# On the strain along [1-100] under uniaxial stress required for a given density of In2SbP (R3m)

For In2SbP (R3m), the strain along [1-100] under uniaxial stress is sought at which the density comes to 5.123 g/cm³, within 0.006 g/cm³. Each run is a calculation with PBE in VASP. The set of settings at which calculations were possible is limited to -2.4, -1.2, 0, +1.2 and +2.4 %.

A first run is made at 0 %, giving 5.070 g/cm³. The search has so far produced a value that is too low. As stretching a crystal usually lowers its density, the next run is made at −1.2 %, which returns 5.098 g/cm³.

A straight line through the preceding two runs meets the target at approximately −2.3 %. Since −2.4 % is the nearest setting available, the calculation is made there, giving 5.126 g/cm³. With this result inside the tolerance, the search is complete after three runs.

The runs described above are collected in the following table, in the order in which they were carried out.

| strain (%) | density (g/cm³) |
|---|---|
| 0 | 5.070 |
| −1.2 | 5.098 |
| −2.4 | 5.126 |